At what share of S replaced by Se does SrS (rock salt) reach a mean nearest-neighbour distance of 3.12 Å, within 0.01 Å? To find out, I run calculations with PBE in VASP 6.6.1. For reference, the settings that can be run are 0, 25, 50, 75 and 100 %. Values in between cannot be computed directly.

At 50 % the result is 3.09 Å.

That is too low. With one run it is not yet clear which way to go, so a second run is made at 0 %. It gives 3.03 Å.

A straight line through the last two runs reaches the target at about 75 %. The nearest available setting is 75 %, which gives 3.12 Å.

This meets the target of 3.12 Å within the tolerance, which ends the search.